This record covers a search among 9 crystals of space group P2/m that contain oxygen for a minimum direct gap of 1.38 eV within 0.04 eV. The minimum direct gap of each candidate was calculated individually, using PBEsol in Quantum ESPRESSO.

Known values of the mean atomic mass for the candidates are tabulated below.

| candidate | mean atomic mass (u) |
|---|---|
| SiSn3O8 | 42.68 |
| Mg6ZnCdO8 | 28.23 |
| Cd4SiSnO8 | 51.74 |
| HfSi3O8 | 32.56 |
| HfGe3O8 | 43.70 |
| WMoTeO9 | 45.95 |
| Zn2GaAgO4 | 46.54 |
| HfSn3O8 | 55.22 |
| Cu7AgO4 | 51.39 |

Earlier results for crystals of space group P2/m that contain oxygen showed that those with a higher mean atomic mass mostly had a smaller minimum direct gap. This trend was used to choose the next candidate. Zn2GaAgO4 was calculated first. Its minimum direct gap came out at 0.94 eV. Since the value fell short of the target, SiSn3O8 was chosen for its lower mean atomic mass of 42.68 u. The result was 1.36 eV. This crystal matched the requirement, and the search ended after two runs.